# Search among crystals of space group I-42d that contain arsenic for a given transverse speed of sound

The question is which of 10 crystals of space group I-42d that contain arsenic reaches a transverse speed of sound of 2.43 km/s, within 0.04 km/s. Each candidate is calculated in turn, with PET-OMAD-S in UPET 0.3.1.

The candidates and their mean nearest-neighbour distance, as known from earlier calculations, are as follows.

```
candidate  mean nearest-neighbour distance (Å)
MgSiAs2                                 2.4245
CuAsN2                                  1.8994
ZnGeAs2                                 2.4413
CdGeAs2                                 2.4930
In2AsP                                  2.5713
MgGeAs2                                 2.4823
BSi2As                                  2.1078
In2BiAs                                 2.7154
ZnSnAs2                                 2.4944
ZnSiAs2                                 2.3874
```

Earlier data on crystals of space group I-42d that contain arsenic: mean nearest-neighbour distance and transverse speed of sound mostly move in opposite directions. So a larger mean nearest-neighbour distance points to a lower transverse speed of sound. This guides the selection. Run 1 is for CdGeAs2. It gives 2.17 km/s. Below the target. Next candidate: MgSiAs2, with a smaller mean nearest-neighbour distance of 2.4245 Å. Result: 2.55 km/s. A straight line through the last two results puts the target at a mean nearest-neighbour distance of about 2.4461 Å. Of the candidates left, ZnGeAs2 comes nearest with 2.4413 Å, and it gives 2.63 km/s. ZnGeAs2 moved the value away from the target, against the rule of thumb. The mean nearest-neighbour distance alone does not decide the result. The search continues. Since the value lies above the target, we choose a larger mean nearest-neighbour distance and calculate MgGeAs2 (2.4823 Å), which gives 2.43 km/s. The result is within the tolerance. This crystal is the answer. The search took four runs.